# Search of crystals that contain gallium for a target band gap

Among 12 crystals that contain gallium, one with a band gap of 1.721 eV, within 0.070 eV, is sought. Calculations use revPBE+D3(BJ) in GPAW 26.7.0, one candidate per run. The geometries used here come from an earlier relaxation with PBE.

The candidates and their known mean atomic mass values are as follows.

| candidate | mean atomic mass (u) |
|---|---|
| GaInN2 (Cm) | 53 |
| GaIn2As2P (I-4m2) | 80 |
| Ga3InAsP3 (Amm2) | 61 |
| GaIn3AsP3 (Pm) | 73 |
| Ga5SbP4 (Imm2) | 59 |
| Ga2AsN (R3m) | 57 |
| Al2GaInN4 (P-42m) | 37 |
| Ga2SbAs (Ima2) | 84 |
| GaP (zinc blende) | 50 |
| Ga2In2AsP3 (Amm2) | 67 |
| AlGa4P5 (Imm2) | 46 |
| Al4GaBN6 (Cm) | 23 |

Within crystals that contain gallium, earlier results link a higher mean atomic mass to a smaller band gap in most cases. The selection relies on this.

The search starts with GaInN2, which gives 0.406 eV.

The result is below the target, so the next candidate has a lower mean atomic mass: Al2GaInN4, at 37 u. It gives 1.819 eV.

The result is above the target, so the next candidate has a higher mean atomic mass: AlGa4P5, at 46 u. It gives 1.720 eV.

This crystal is the one sought. The search is complete.